Worked exercise: screening crystals that contain titanium for a given volume per atom

Out of 11 crystals that contain titanium, the aim was to find one with a volume per atom of 22.26 Å³, allowing 0.70 Å³. Candidates were calculated one after another with PBE in VASP 6.6.1. The table below listed the candidates with their mean atomic mass, which was known before the search began.

| candidate | structure | mean atomic mass (u) |
|---|---|---|
| Ti2PtTe2 | P6/mmm | 109 |
| TiTl2Sb3 | P6/mmm | 137 |
| TiCo | CsCl type | 53 |
| Zr3TiC4 | Pm-3m | 46 |
| Ti2Ga3 | Pm-3m | 61 |
| TiZn3 | Cu3Au type | 61 |
| Li2TiO2 | P6/mmm | 19 |
| TiMoS4 | F-43m | 45 |
| Ti2SeS | P-6m2 | 52 |
| TiB2 | Immm | 23 |
| TiSn5 | P6/mmm | 107 |

Earlier data on crystals that contain titanium showed a higher mean atomic mass mostly paired with a larger volume per atom. The next candidate was chosen with this in mind. We began with Li2TiO2 and obtained 9.76 Å³. Since the value was below the target, the search moved to a higher mean atomic mass with Ti2Ga3, at 61 u, which gave 21.79 Å³. The value was close enough to 22.26 Å³, and the search stopped with this crystal.